This search looks among 11 crystals that contain tungsten for one whose density equals 6.823 g/cm³, within 0.600 g/cm³. Candidates are calculated one after the other with PW91 in SIESTA.

The candidates are listed below together with their mean atomic mass, which does not need to be calculated.

```
candidate  structure  mean atomic mass (u)
TiRuWC        P6_3mc                    86
TaW5            P2/m                   183
Ta2PtW        P4/mmm                   185
TiIrW2O8        Cmm2                    61
TaW3           Fm-3m                   183
Nb3WO8          Pmmm                    49
VWO5            I4mm                    45
TiWSi4          F222                    57
TiWO5           I4mm                    45
TaW2O8          Cmmm                    62
W3Mo            P2/m                   162
```

For crystals that contain tungsten, earlier results indicate that the density is mostly higher where the mean atomic mass is higher. The search uses this to decide which candidate to try.

The first calculation is for Ta2PtW. Its density comes out as 18.104 g/cm³. Because the value is too high, the search turns to TaW2O8, which has a lower mean atomic mass (62 u). The calculation gives 8.593 g/cm³. To bring the value down, the next candidate should have a lower mean atomic mass. The choice is VWO5, at 45 u, which gives 4.475 g/cm³. From the last two points, a straight line predicts a mean atomic mass of roughly 55 u. The nearest remaining crystal is TiWSi4, with 57 u. It yields 6.793 g/cm³. That meets the target of 6.823 g/cm³ within the tolerance, and the search stops after four runs.